Searching crystals that contain selenium for a wanted bulk modulus

Which of 11 crystals that contain selenium has a bulk modulus of 55.0 GPa, within 1.0 GPa? To find out, we run PET-MAD-S 1.6 calculations in UPET, one candidate per run.

So we start from what earlier calculations give for the volume per atom of each candidate:

| candidate | volume per atom (Å³) |
|---|---|
| LiAsSe2 (P4/mmm) | 19.645 |
| Zn3Hg2SeS4 (Imm2) | 22.635 |
| ScBSe3 (I-4m2) | 20.650 |
| Zn4CdSeS4 (Cm) | 21.247 |
| SnSe2 (Fd-3m) | 27.026 |
| Sn2Pb2TeSeS2 (Pm) | 29.463 |
| Mg2GaAgSe2S2 (Pmn2_1) | 23.862 |
| Cd4TeSeS2 (Pm) | 28.490 |
| Mg2GaAgSe4 (Pmn2_1) | 25.672 |
| Mg2Zn2TeSeS2 (P1) | 24.207 |
| SnPb3Te2Se2 (I4/mmm) | 31.963 |

We can lean on earlier results here. For crystals that contain selenium, a larger volume per atom mostly comes with a lower bulk modulus. Our first calculation is for SnSe2, which comes to 39.2 GPa. Below the target. Next is Zn3Hg2SeS4, whose volume per atom is smaller at 22.635 Å³, giving 64.2 GPa. From a straight line through the last two results, we'd want a volume per atom around 24.251 Å³. That points to Mg2Zn2TeSeS2 (24.207 Å³), with a result of 54.5 GPa. So the search ends at Mg2Zn2TeSeS2, with 54.5 GPa, after three runs.